The question was which pressure brings the band gap of InCuO2 (P6_3/mmc) to 0.432 eV, give or take 0.009 eV. I answered it with PBEsol runs in VASP. Keep in mind that the settings are limited to 0, 2, 4 and 8 GPa.

I started at 0 GPa. That gave 0.343 eV. My first run was at an end of the range. The value came out too low. That leaves settings on one side only, so I moved to 4 GPa. It gives 0.438 eV. So 4 GPa does it, with 0.438 eV. In total I needed two runs. Interpolating between runs, exactly 0.432 eV would be reached at about 3.75 GPa.